Take Ga (Cmce). Which thickness of a film with (010) faces gives it a work function of 4.43 eV, to within 0.01 eV? We'll find out by running PBEsol in GPAW 26.7.0. The choices are 7.6, 11.5, 15.3 and 19.1 Å. Those are the only settings we can run.

Start with 11.5 Å. It comes out at 4.51 eV. We're above the target. Which way to move? One run can't say. So we try 15.3 Å, and get 4.64 eV.

Wrong way. Other side, then: 7.6 Å. There we get 4.43 eV. That is within the tolerance. We stop here.